Search over pressure for a target lattice parameter c of Sr2TiRuO6 (P4/mmm)

This search looked for the pressure that brought the lattice parameter c of Sr2TiRuO6 (P4/mmm) to 7.8470 Å, within 0.0030 Å, using r2SCAN calculations in VASP. The settings open to the runs were limited to 0, 1.5, 3 and 4.5 GPa.

At 0 GPa, the first result was 7.8661 Å. At this point the result was too high. It is known that pressure usually shortens the lattice parameters, so the search moved to 3 GPa. This gave 7.8257 Å. A linear estimate from the last two runs put the target at about 1.4 GPa, so the next run was at 1.5 GPa, the closest setting available. It gave 7.8465 Å. That value was close enough to 7.8470 Å, and the search stopped there, having taken three runs.